At which share of Na replaced by Li does the lattice parameter c of NaNbN2 (R-3m) equal 16.0719 Å, within 0.0900 Å? PBEsol calculations in VASP 6.6.1 are used to answer this. Runs are available at 0, 25, 50, 75 and 100 % and at no intermediate or further settings.

A first run at 0 % results in 16.8831 Å. The first run used a setting at one end of the available range, and the result was too high. Only settings on one side are therefore left, and 25 % was run next. It gave 16.5217 Å. The straight line through the two most recent results crosses the target at about 56 %. At 50 %, the nearest setting available, the result is 16.1003 Å. This is within the tolerance, so the search ends after three runs.